We search 13 point defects in crystals that contain arsenic for a change in volume per atom of 1.37 %, with a tolerance of 0.10 %, calculating one candidate at a time with PET-MAD-S 1.6+D3(BJ) in UPET. Earlier calculations give the distance to the site's neighbours of each candidate, as listed in the table below.

| candidate | crystal structure | defect | mean distance to neighbours (Å) |
|---|---|---|---|
| SrZn2As2 | P-3m1 | Si-doped, cell of 30 atoms | 2.4513 |
| Al3GaSb3As | R3m | Sn-doped, cell of 32 atoms | 2.7623 |
| GaIn4Sb3As2 | Cm | Al-doped, cell of 30 atoms | 2.6040 |
| GaAs | zinc blende | Al-doped, cell of 32 atoms | 2.4411 |
| Al4Ga3As5P2 | Cm | 12.5% Sn | 2.5792 |
| Al2Ga5As7 | R3m | Zn-doped, cell of 42 atoms | 2.4189 |
| Ga3InAs4 | P-43m | Pb-doped, cell of 32 atoms | 2.6570 |
| Al3In2As5 | R3m | 16.7% Ge | 2.4808 |
| Ga2In4As3P3 | P3m1 | 16.7% Se | 2.5745 |
| In6As5N | P31m | Ga-doped, cell of 36 atoms | 1.9706 |
| InAs | Pa-3 | Zn-doped, cell of 32 atoms | 2.4864 |
| AlGa2InAs4 | R3m | N-doped, cell of 32 atoms | 2.1056 |
| TiZnAs2S8 | C2 | 12.5% P | 2.2248 |

For point defects in crystals that contain arsenic, previous calculations suggest that the distance to the site's neighbours and the change in volume per atom tend to rise together. We choose the next candidate on that basis. Our first candidate, Zn-doped InAs, gives -1.72 %. Too low. A larger distance to the site's neighbours should help, so Sn-doped Al3GaSb3As is next, with a distance to the site's neighbours of 2.7623 Å. It gives 1.31 %. This is the crystal we were looking for, so the search stops here.